This section describes a search: at which thickness of a hydrogen-capped film with (11-20) faces does the electron affinity of SiC (wurtzite) come to 2.22 eV, within 0.02 eV? The calculations were done with PBE, using VASP. Keep in mind that calculations can be run only at 4.6, 6.2, 7.7 and 9.3 Å, so the answer has to be one of these settings.

A first run at 6.2 Å yields 1.85 eV. Too low so far. We need a second point to see the trend, and a run at 7.7 Å gives 2.07 eV. The last step went the right way but not far enough, so we go on to 9.3 Å. It gives 2.21 eV. This is within the tolerance, so the search ends here.

The runs discussed above are listed in the table that follows, in the order they were performed.

| thickness (Å) | electron affinity (eV) |
|---|---|
| 6.2 | 1.85 |
| 7.7 | 2.07 |
| 9.3 | 2.21 |